Screening films with (110) faces for a given ionisation energy

Using r2SCAN+D3(BJ) in VASP, I calculate the ionisation energy of one candidate at a time, looking among 9 films with (110) faces for a value of 5.245 eV within 0.050 eV. The crystal structures were relaxed beforehand with PBEsol.

Earlier calculations supply the following band gaps for the candidates.

| candidate | crystal structure | film | band gap (eV) |
|---|---|---|---|
| Ga3AsP2(110) | Cmc2_1 | 11.4 Å | 1.6 |
| Hg2TeSe(110) | Pmc2_1 | 7.7 Å | 0.9 |
| GaCuSe2(110) | I-42d | 4.0 Å | 2.1 |
| InAs(110) | zinc blende | 12.9 Å | 0.9 |
| HgSe(110) | zinc blende | 13.1 Å | 0.4 |
| SiO2(110) | C222_1 | 13.1 Å | 2.6 |
| AlAs(110) | – | 14 Å, As at the surface | 1.2 |
| CuI(110) | zinc blende | 10.6 Å | 2.0 |
| AlP(110) | zinc blende | 3.9 Å | 2.6 |

For films with (110) faces, earlier results show band gap and ionisation energy mostly rising together: a larger band gap usually means a higher ionisation energy. I pick candidates accordingly.

The first candidate is Ga3AsP2(110), and its ionisation energy comes out as 5.458 eV. Above the target, so the next candidate should have a smaller band gap. AlAs(110), at 1.2 eV, gives 5.645 eV. The run for AlAs(110) goes against the tendency. Other factors besides the band gap matter. To bring the value down toward the target, we take Hg2TeSe(110), with a smaller band gap of 0.9 eV. Its result is 5.248 eV. This crystal meets the target, which ends the search after three runs.